The aim is to find the strain along [100] under uniaxial stress at which the minimum direct gap of TiSn3O8 (Immm) equals 1.991 eV, within a tolerance of 0.010 eV. The calculations use PBE+U in VASP 6.6.1. Prior to these calculations, all structures were relaxed with PBE. The set of settings at which calculations were possible is limited to -4.5, -3, -1.5 and 0 %.

The starting point is 0 %, for which the calculation returns 1.757 eV. A value that is too low at an extreme setting leaves only one direction open. Accordingly, -3 % was examined next, and it gave 1.912 eV. On a linear estimate from the last two points, the target should be reached at roughly -4.5 %. At -4.5 %, the nearest setting available, the calculation gives 1.988 eV. This value meets the target of 1.991 eV within the tolerance, so no further runs are required.